## Finding a crystal of chosen ionisation energy among films with (11-20) faces that contain phosphorus

Target: an ionisation energy of 6.18 eV, within 0.04 eV, among 11 films with (11-20) faces that contain phosphorus. Each candidate is calculated in turn using PBE+D3(BJ) in CP2K. The crystal structures had been relaxed beforehand with PBEsol.

Below is the band gap of each candidate, taken from earlier calculations.

| candidate | crystal structure | film | band gap (eV) |
|---|---|---|---|
| Al2PN(11-20) | R3m | 5.2 Å | 0.8 |
| Al4SbAsP2(11-20) | R3m | 10.0 Å | 0.4 |
| Al3AsP2(11-20) | P3m1 | 7.8 Å | 1.3 |
| Al4InP5(11-20) | R3m | 3.9 Å | 2.3 |
| Ga2InAs2P(11-20) | P3m1 | 8.1 Å | 1.1 |
| GaInSbP(11-20) | R3m | 4.2 Å | 1.5 |
| Al3P2N(11-20) | P3m1 | 3.6 Å | 1.8 |
| In2SbP(11-20) | R3m | 6.6 Å | 0.3 |
| ZnSiP2(11-20) | P3m1 | 7.5 Å | 0.5 |
| In2PN(11-20) | P3m1 | 5.7 Å | 0.6 |
| In5SbAs3P(11-20) | R3m | 8.7 Å | 0.9 |

For films with (11-20) faces that contain phosphorus, earlier data link a larger band gap to a higher ionisation energy in most cases, and this steers the selection.

1. The first candidate is ZnSiP2(11-20), with an ionisation energy of 5.18 eV.
2. The result falls short, so a larger band gap is tried: Al3P2N(11-20), at 1.8 eV, gives 5.88 eV.
3. Below target. Next is Al4InP5(11-20), whose band gap is larger, at 2.3 eV. It returns 6.18 eV.

The result is close enough to the target, and the search among crystals stops here.